**Search for a target density of states near the Fermi level in a set of crystals of the CsCl type**

Among 9 crystals of the CsCl type, a crystal with a density of states near the Fermi level of 0.988 states/eV per atom, within 0.030 states/eV per atom, is sought. The candidates are calculated individually with PBEsol+SOC in the unnamed plane-wave code.

The mean nearest-neighbour distance of each candidate is known from earlier calculations and is listed below.

| candidate | mean nearest-neighbour distance (Å) |
|---|---|
| TlBi | 3.3959 |
| ThP | 3.0367 |
| ThBi | 3.3598 |
| LaHg | 3.3153 |
| ThAs | 3.1191 |
| TlP | 3.0165 |
| TlAs | 3.1060 |
| ThSn | 3.3103 |
| ThSb | 3.2967 |

In earlier results for crystals of the CsCl type, the mean nearest-neighbour distance and the density of states near the Fermi level mostly rise together, so that a larger mean nearest-neighbour distance tends to accompany a higher density of states near the Fermi level. This informs the choice of candidate.

1. The first candidate is TlP, with a density of states near the Fermi level of 0.614 states/eV per atom.
2. The result is too low, so a crystal with a larger mean nearest-neighbour distance is taken next: ThAs, with a mean nearest-neighbour distance of 3.1191 Å. It gives 0.819 states/eV per atom.
3. Since the value falls short of the target, the next candidate has a larger mean nearest-neighbour distance. This is ThSb (3.2967 Å), which yields 1.000 states/eV per atom.

With this result inside the tolerance, the crystal is identified and the search stops.